# Which of the films with (001) faces reaches the wanted electron affinity?

Among 14 films with (001) faces, we look for an electron affinity of 5.0 eV within 0.2 eV, running PBEsol calculations in Quantum ESPRESSO for one candidate at a time. For each candidate, the band gap is already known from earlier calculations:

```
candidate	crystal structure	film	band gap (eV)
Sc2InN3(001)	Immm	19.2 Å	0.4
CdSnO3(001)	C2/m	14.1 Å	0.9
KF(001)	rock salt	16.0 Å	5.3
Sr2Ca3Cl10(001)	–	10 Å, Sr at the surface	4.7
LiBr(001)	rock salt	8.1 Å	4.9
Sr2TiO4(001)	I4/mmm	12.5 Å	2.0
NbGaO4(001)	C2/m	12.6 Å	3.4
Os3Te2Se4(001)	–	9 Å, Te at the surface	0.2
Al2Ga2SiO8(001)	C2/m	14.9 Å	1.8
Ta2O5(001)	C2/c	8.0 Å	3.0
Ba2Ca3Cl10(001)	–	10 Å, Ba at the surface	4.2
SnF2(001)	P2_12_12_1	12.4 Å	3.4
CaCl2(001)	Pnnm	8.2 Å	5.2
MgGeO3(001)	Pnma	9.9 Å	2.0
```

Among films with (001) faces, a larger band gap mostly goes with a smaller electron affinity, according to earlier results. The search uses this to pick candidates.

We start with LiBr(001), which gives 1.7 eV. The last value lies below the target, so the next candidate needs a smaller band gap. We choose Al2Ga2SiO8(001) (1.8 eV), which gives 4.9 eV. The result identifies this crystal as the one sought, which completes the search.